For HfTi3O8 (C222), the strain along [010] under uniaxial stress is changed until the band gap is 2.182 eV, within 0.009 eV. All runs are done with LDA in VASP. Only the values -1.2, 0, +1.2 and +2.4 % can be sampled in the calculations.

A first run at 0 % yields 2.242 eV. Too high so far. To find the direction, a second run is made at +1.2 %, giving 2.305 eV.

A straight line through the last two runs reaches the target at about -1.1 %. The nearest available setting is -1.2 %, which gives 2.179 eV. This result lies close enough to the target of 2.182 eV. The search stops after three runs.